Adjusting the pressure to reach a target volume per atom in TiTa2Nb2Ru5 (P4/mmm)

We look for the pressure at which TiTa2Nb2Ru5 (P4/mmm) has a volume per atom of 15.417 Å³. A result within 0.020 Å³ of this counts as a match. All runs use r2SCAN in VASP 6.6.1. To answer this, we work with a short list of settings: 0, 2.5, 5 and 7.5 GPa. No other settings can be used for the runs.

The first run, at 7.5 GPa, gives 15.118 Å³.

Let us use what we know from physics. The current value is too low, and pressure lowers the volume per atom. That points us toward 2.5 GPa, and the calculation gives 15.407 Å³.

That result lies within the tolerance, and we can stop here. The search took two runs.